The aim was to find the biaxial strain in the (100) plane at which the density of HfSi2Ge4SnO16 (Cm) reached 6.53 g/cm³, within 0.01 g/cm³. This was done with r2SCAN calculations in VASP. Only the settings -3, -2, -1 and 0 % were available for the runs.

The first value obtained, at 0 %, was 6.45 g/cm³.
The result up to this point had been too low. As stretching a crystal usually lowers its density, -2 % lay on the side that should correct this, and it gave 6.62 g/cm³.
A straight line through the last two runs reached the target at about -0.9 %. The nearest available setting was -1 %, which gave 6.53 g/cm³.
The result lay within the tolerance of the target, so the search for 6.53 g/cm³ was complete after three runs.